Target: a pressure of 4.5 GPa (tolerance 0.1 GPa) for CaO (rock salt), to be reached by adjusting the volume per atom. Method BLYP, code unnamed. Only the settings 13.861, 13.886, 14.163, 14.688 and 14.727 Å³ are available for runs.

A first calculation at 14.688 Å³ yields -1.7 GPa. Because a smaller volume means a higher pressure, a value that is too low calls for a move toward 13.886 Å³. That run gives 4.3 GPa.

The last two results, joined by a straight line, reach the target at about 13.859 Å³. At 13.861 Å³, the nearest available setting, the result is 4.5 GPa. This is within the tolerance, and the search ends after three runs.